## Picking one of the crystals of space group R3m by its Young's modulus

Which of 11 crystals of space group R3m has a Young's modulus of 400 GPa, within 10 GPa? We calculate the Young's modulus with PET-MAD-S 1.6 in UPET 0.3.1, one candidate at a time.

From earlier calculations, we already know the mean nearest-neighbour distance of each candidate. The table below lists these values.

```
candidate    mean nearest-neighbour distance (Å)
Ga3In2Sb4P                                2.6116
Ga7Sb5As2                                 2.5673
SiGe4SnN8                                 1.8982
Al5P3N2                                   2.0857
Al2GaIn2As5                               2.4892
TiWBC                                     2.1907
HfTi3CN3                                  2.1544
ZnCd3Te3Se                                2.6909
TiRe3Te4S4                                2.4826
NaAsTeSe                                  2.8478
TiTa2NbN4                                 2.1481
```

We can use what earlier results tell us about crystals of space group R3m. In these, the ones with a larger mean nearest-neighbour distance mostly have a lower Young's modulus, and this steers the search.

1. We begin with Ga7Sb5As2, which gives 81 GPa.
2. The value lies below the target, so we turn to SiGe4SnN8, whose mean nearest-neighbour distance of 1.8982 Å is smaller. It comes out at 409 GPa.

With that, this crystal meets the target of 400 GPa, and no further candidates need checking.